**Picking out a crystal with the right longitudinal speed of sound from crystals of four elements**

We have 14 crystals of four elements, and we want to find one with a longitudinal speed of sound of 3.03 km/s, within 0.20 km/s. The longitudinal speed of sound is calculated with PBE in GPAW, one candidate at a time. Here are the candidates together with their mean nearest-neighbour distances, taken from earlier calculations.

| candidate | structure | mean nearest-neighbour distance (Å) |
|---|---|---|
| AlGaSbP | Pmm2 | 2.4940 |
| SrSn2PbO6 | Fm-3m | 2.2242 |
| Ca4SeCI2 | C2/m | 2.7802 |
| LiScCoH5 | P4/nmm | 1.7234 |
| GeSn2Te2Se | P3m1 | 2.9416 |
| AlBSbAs | P3m1 | 2.2548 |
| ZnIn4HgS8 | F-43m | 2.5354 |
| GaCd2CuS4 | I-42m | 2.3975 |
| BaSrHf2O6 | P4/mmm | 2.2567 |
| K2NbSbO6 | Fm-3m | 2.1673 |
| Zn2CdHgS4 | P-42m | 2.4240 |
| HfSi2SnO8 | I-4m2 | 1.7313 |
| KTaAg2S4 | I-42m | 2.4788 |
| CsRbCl2O6 | R3m | 1.8466 |

Let us use what is already known about crystals of four elements. For these crystals, earlier results show that a larger mean nearest-neighbour distance mostly comes with a lower longitudinal speed of sound, and this helps us decide which candidate to try. We start with K2NbSbO6, whose longitudinal speed of sound comes out as 7.91 km/s. The result is above the target. Moving to a larger mean nearest-neighbour distance leads to GeSn2Te2Se, whose mean nearest-neighbour distance is 2.9416 Å. The calculation gives 3.13 km/s. This falls within the tolerance, so the search is complete after two runs, and this crystal is our answer.